Among 10 films that contain titanium, one with a density of states near the Fermi level of 0.830 states/eV per atom within 0.010 states/eV per atom is sought. Candidates are calculated one after another using PBE in Quantum ESPRESSO.

Values of mean nearest-neighbour distance for the candidates, obtained in earlier calculations, are collected in the table below.

| candidate | crystal structure | film | mean nearest-neighbour distance (Å) |
|---|---|---|---|
| Ti3CN2(10-10) | P-3m1 | 7.9 Å | 1.986 |
| TiMo2(010) | Fmmm | 4.6 Å | 2.562 |
| ZrTiCS(11-20) | R3m | 8.4 Å | 2.218 |
| Ti2AlRu2Si(001) | – | 7 Å, Al at the surface | 2.460 |
| Zr4TiC5(100) | C2/m | 9.5 Å | 2.171 |
| TiSi2(100) | Fddd | 6.0 Å | 2.492 |
| TiAu3(100) | I4/mmm | 6.4 Å | 2.791 |
| TiRuO4(010) | Cmmm | 6.7 Å | 1.892 |
| TiMoC(11-20) | P3m1 | 7.5 Å | 2.057 |
| TiNbB2(100) | Pmn2_1 | 9.3 Å | 2.050 |

Earlier results for films that contain titanium show that those with a larger mean nearest-neighbour distance mostly have a higher density of states near the Fermi level. This trend guides the choice of candidates.

ZrTiCS(11-20) is taken first and gives 0.536 states/eV per atom. Since the result is too low, Ti2AlRu2Si(001) is chosen next for its larger mean nearest-neighbour distance (2.460 Å). Its calculation yields 0.825 states/eV per atom. The result matches the target of 0.830 states/eV per atom within the tolerance, so this is the crystal that was looked for.